This search goes through 9 crystals that contain zirconium to find one with a density of states near the Fermi level of 0.385 states/eV per atom, within 0.010 states/eV per atom. The density of states near the Fermi level is calculated for one candidate at a time, using PW91 in GPAW 26.7.0. The crystal structures had been relaxed with PBEsol before these calculations. Known mean atomic mass of the candidates:

```
candidate,structure,mean atomic mass (u)
ZrC,rock salt,52
ZrTiSi2,Pmc2_1,49
Zr2AlN,P6_3/mmc,56
ZrTiN2,P4/mmm,42
ZrWC2,P-6m2,75
ZrHf,WC type,135
ZrPd3Si3Ge,Pm,71
ZrMoN2,P4/mmm,54
ZrCu,P4/nmm,77
```

Earlier results for crystals that contain zirconium show that those with a higher mean atomic mass mostly have a higher density of states near the Fermi level. We use that to pick the next candidate.

We start with ZrCu, which gives 0.592 states/eV per atom. The result is above the target, so we move to a lower mean atomic mass and try ZrC, at 52 u. It gives 0.152 states/eV per atom. A linear estimate from the last two results points to a mean atomic mass of roughly 65 u. The closest remaining candidate is ZrPd3Si3Ge, at 71 u, which gives 0.383 states/eV per atom. The result falls inside the tolerance, so this crystal is the one we were after.